For a set of 11 crystals of space group C2, the task is to find one with a band gap of 0.656 eV, within 0.100 eV. Candidates are calculated one by one with PBE in CP2K 2026.2. Before these calculations, the structures were relaxed with a different method, r2SCAN. Below, the table lists the mean atomic mass of each candidate, which is already known.

| candidate | mean atomic mass (u) |
|---|---|
| Si3GeO8 | 23.74 |
| TaNb3P4 | 72.95 |
| Zr3Si3N8 | 33.57 |
| TaVMo8Si3Ge3 | 81.35 |
| Mg3Zn3Al4N8 | 27.17 |
| Si11C | 26.75 |
| Ga2In4Sb3As3 | 99.06 |
| Ta3NbP4 | 94.96 |
| HfTiSi2Ge2 | 71.30 |
| Si11Sn | 35.64 |
| Mg2SiSnN4 | 31.43 |

The next candidate was chosen using a trend from earlier results for crystals of space group C2: a higher mean atomic mass mostly goes with a smaller band gap. We start with Mg2SiSnN4, which gives a band gap of 2.383 eV. Because this is too high, we move to a higher mean atomic mass and calculate TaNb3P4, whose mean atomic mass is 72.95 u. This gives 0.000 eV. Because this is too low, we move to a lower mean atomic mass and calculate HfTiSi2Ge2, whose mean atomic mass is 71.30 u. This gives 0.000 eV. The value lies below the target. The next candidate, Si11Sn, has a lower mean atomic mass of 35.64 u and gives 0.613 eV. The search stopped here, since this crystal gives the required value within the tolerance.